At which number of layers does the electron affinity of HfSe2 (CdI2 type) come to 5.05 eV? The tolerance is 0.01 eV. To answer this, I ran WC calculations in SIESTA 5.4.2. The structures used here come from an earlier relaxation with PBE+D3(BJ). The calculations can only be done at 1, 2, 3 and 4 layers.

The first calculation is at 3 layers. The result is 5.14 eV. This is too high. One result is not enough to tell which way to change the setting. I therefore tried 2 layers, which gives 5.11 eV.

The last step went the right way but not far enough. The next run is therefore at 1 layer, further on. It gives 5.05 eV. At 1 layer, the value is 5.05 eV. This counts as a match for 5.05 eV. In total, three runs were made.

The next table summarizes the runs. Each row is one run, in the order it was made.

```json
[
  {"layers": 3, "electron affinity (eV)": 5.14},
  {"layers": 2, "electron affinity (eV)": 5.11},
  {"layers": 1, "electron affinity (eV)": 5.05}
]
```